Sought is the one among 11 crystals of space group P-6m2 whose shear modulus equals 77 GPa within 6 GPa. Each candidate is calculated in turn with PET-OMat-S using UPET 0.3.1. For each candidate, earlier calculations provide the volume per atom:

```
candidate,volume per atom (Å³)
RuMo3Si4,14.45
Fe6Si2GeSn3,15.68
Ag3Au3Sb2,19.86
GaCu6Sn,13.53
NiRu11,13.58
RbCd6Au4,23.88
Mn6SnBi,13.83
CoCuPt2,13.78
TiTa4N5,10.74
WP2,16.81
Sr3Te2Se,36.00
```

For crystals of space group P-6m2, earlier results point to a trend: a larger volume per atom mostly comes with a lower shear modulus. The choice of candidates follows it. The first candidate is Ag3Au3Sb2, with a shear modulus of 6 GPa. Since the result is too low, the next candidate has a smaller volume per atom. TiTa4N5, with 10.74 Å³, gives 208 GPa. Linear estimate from the last two results: a volume per atom of about 16.65 Å³. Nearest among those left is WP2 with 16.81 Å³. Its result is 64 GPa. According to a straight line through the last two results, the target corresponds to a volume per atom near 16.26 Å³. Fe6Si2GeSn3, whose volume per atom of 15.68 Å³ is closest among those left, yields 61 GPa. Contrary to the rule of thumb, the result for Fe6Si2GeSn3 is further from the target. The volume per atom alone does not settle the matter, and the search proceeds. With the value below the target, Mn6SnBi is tried next for its smaller volume per atom of 13.83 Å³. The result is 80 GPa. That is close enough to 77 GPa, so the search stops after five runs.